**Finding the biaxial strain in the (100) plane that gives NiPdPt2Si4 (Pm) a wanted mean nearest-neighbour distance**

We look for the biaxial strain in the (100) plane that brings the mean nearest-neighbour distance of NiPdPt2Si4 (Pm) to 2.3973 Å, allowing a deviation of 0.0020 Å. The runs are MACE-MPA-0 calculations carried out in MACE. Calculations are available only at -2.4, -1.2, 0, +1.2 and +2.4 %, so the answer has to be chosen from among these settings.

A first calculation at 0 % yields 2.3860 Å. The result up to now is too low. It is known that stretching a crystal usually moves its atoms apart, so the setting should be changed in that sense, and we therefore try +2.4 %, obtaining 2.4070 Å. A linear estimate based on the last two runs gives about +1.3 %. The nearest possible setting, +1.2 %, yields 2.3963 Å. The result agrees with 2.3973 Å to within the tolerance, and no further runs are needed.